**Which of the crystals of space group I4mm has the wanted minimum direct gap?**

Which crystal has a minimum direct gap of 2.39 eV, within 0.08 eV? There are 13 crystals of space group I4mm to choose from. We calculate the minimum direct gap for one at a time, with PBE in VASP. The crystal structures were relaxed beforehand with PBEsol. We start from the mean atomic mass, which is known for all candidates:

```
candidate       mean atomic mass (u)
Ca4SbAsO                       53.28
HfMoO5                         50.63
TiSnPb2O6                      67.70
BaBiBrO2                       91.64
ScAlGaN3                       30.61
Ba3SrZr2Sn2O12                 55.57
WSnO5                          54.65
Ca4SbPO                        47.01
HfSnPb2O6                      80.76
ZrSnPb2O6                      72.03
TaVO5                          44.56
Ca4BiSbO                       72.44
Ba3SrZr2Pb2O12                 64.42
```

What do earlier results tell us? For crystals of space group I4mm, the minimum direct gap is mostly larger when the mean atomic mass is higher. We pick candidates with this in mind.

First we calculate ScAlGaN3. This gives 0.80 eV. The value falls short of the target. Next is Ba3SrZr2Sn2O12, with a higher mean atomic mass, namely 55.57 u. The calculation gives 2.52 eV. A straight line through the last two results puts the target at a mean atomic mass of about 53.68 u. Of the crystals left, Ca4SbAsO comes nearest, with 53.28 u. It gives 1.26 eV. We are too low. A crystal with a higher mean atomic mass should help. WSnO5 has 54.65 u and gives 2.34 eV. So this is the crystal we wanted. The search took four runs.